Question: which pressure gives Ga (Cmce) a mean nearest-neighbour distance of 2.38 Å, within 0.01 Å? It is answered by runs with PBEsol in the unnamed code. Only the following settings are available: 0, 5, 10 and 20 GPa.

Run one is made at 20 GPa and gives 2.32 Å.
Known from physics: pressure usually brings the atoms closer together. With the current value too low, the search moves to 5 GPa and obtains 2.42 Å.
From the last two runs, a linear estimate gives about 11.0 GPa. Of the settings available, 10 GPa is nearest: 2.38 Å.
Since this lies within the tolerance of the target value, no further runs are needed.